Which of the crystals of space group R3 has the transverse speed of sound we need

The question was which of 13 crystals of space group R3 has a transverse speed of sound of 2.9 km/s, to within 0.1 km/s. I calculated the transverse speed of sound for one candidate at a time with MACE-MPA-0 in MACE 0.3.16. Here are the mean nearest-neighbour distances of the candidates, as known from previous calculations:

| candidate | mean nearest-neighbour distance (Å) |
|---|---|
| Sc2AlGaO6 | 1.954 |
| Al3Ga4InO12 | 1.921 |
| LaAl3O6 | 1.946 |
| Li4TaV2BiO12 | 1.904 |
| AlGaBi2O6 | 2.009 |
| LiAgBi2O6 | 2.145 |
| Sc2TiBiO6 | 2.053 |
| GaIn6P7 | 2.520 |
| Ti3CuAgP6TeO24 | 1.639 |
| BaAl2SnO6 | 1.998 |
| Pt4SbAs7 | 2.495 |
| Ag6AsPO6 | 1.973 |
| MgTiZnSnO6 | 1.972 |

Among crystals of space group R3, a larger mean nearest-neighbour distance usually goes with a lower transverse speed of sound, at least in earlier results. That steered which candidates I picked. I started with LaAl3O6, which came out at 4.3 km/s. Being above the target, this pointed towards a larger mean nearest-neighbour distance, so I took Pt4SbAs7 next, with a mean nearest-neighbour distance of 2.495 Å, and got 2.5 km/s. Being below the target, this pointed towards a smaller mean nearest-neighbour distance, so I took LiAgBi2O6 next, with a mean nearest-neighbour distance of 2.145 Å, and got 2.0 km/s. So LiAgBi2O6 broke the rule of thumb by moving away from the target, and the mean nearest-neighbour distance isn't all that matters. The search carries on from here. With the result too low, I turned to Sc2AlGaO6, which has a smaller mean nearest-neighbour distance (1.954 Å), and obtained 4.4 km/s. Drawing a straight line through the two latest results gives about 2.073 Å for the mean nearest-neighbour distance. Sc2TiBiO6, at 2.053 Å, is the nearest of the remaining crystals, and its result was 2.9 km/s. So this is the crystal in question, and the search ended after five runs.